I wanted to find the biaxial strain in the (001) plane at which SiS2 (I-42d) has a strain normal to the plane of 0.9 % (tolerance 0.2 %), so I ran CP2K with PBE+D3(BJ) at several settings. Runs are possible only at -1.5, -0.75, +0.75 and +1.5 %.

At -1.5 %, the first result was 1.7 %.

The last result was too high, and since a crystal that is stretched in a plane usually gets thinner across it, -0.75 % was the sensible next setting. That run gave 0.8 %. This meets the target of 0.9 % within the tolerance, and I ended the search after two runs.